Finding the right strain along [100] under uniaxial stress for a target mean nearest-neighbour distance in Ni3Cu3Sn2 (Pm)

My question here is simple: what strain along [100] under uniaxial stress brings the mean nearest-neighbour distance of Ni3Cu3Sn2 (Pm) to 2.5381 Å, give or take 0.0010 Å? To find out, I ran r2SCAN calculations in the unnamed code. I could only run the calculations at -3, -2, -1 and 0 %, so the answer has to come from those settings.

At −3 %, the result is 2.5320 Å.

So far the value was too low. It is well established that stretching a crystal usually moves its atoms apart, so the next setting to try was −2 %, and it gave 2.5380 Å. Since this is within the tolerance, there was no need for another run.